## Worked example: choosing from crystals of space group P3m1 that contain iodine by elastic constant C11

Which of 8 crystals of space group P3m1 that contain iodine has an elastic constant C11 of 97.22 GPa, to within 2.00 GPa? The elastic constant C11 is calculated with PET-MAD-S 1.6+D3(BJ) in UPET, one candidate at a time. From earlier calculations, the formation energy of each candidate is already known, as listed below.

```json
[
  {"candidate": "Ag4I3Cl", "formation energy (eV/atom)": -0.46},
  {"candidate": "AsTeI", "formation energy (eV/atom)": -0.26},
  {"candidate": "PTeI", "formation energy (eV/atom)": -0.09},
  {"candidate": "ZrPI", "formation energy (eV/atom)": -1.11},
  {"candidate": "HfPI", "formation energy (eV/atom)": -1.05},
  {"candidate": "ZnCdAsI", "formation energy (eV/atom)": -0.44},
  {"candidate": "ZnHgBiI", "formation energy (eV/atom)": -0.16},
  {"candidate": "MgZnAsI", "formation energy (eV/atom)": -0.67}
]
```

For crystals of space group P3m1 that contain iodine, earlier results indicate that the elastic constant C11 is mostly lower where the formation energy is higher. We let this steer the search. The search opens with ZnCdAsI, which gives 76.97 GPa. The result is below the target. The next candidate should have a lower formation energy, and MgZnAsI, at -0.67 eV/atom, gives 77.43 GPa. To bring the value up, we move to HfPI, whose formation energy of -1.05 eV/atom is lower. Its result is 96.75 GPa. This is the crystal that meets the target of 97.22 GPa, and we stop after three runs.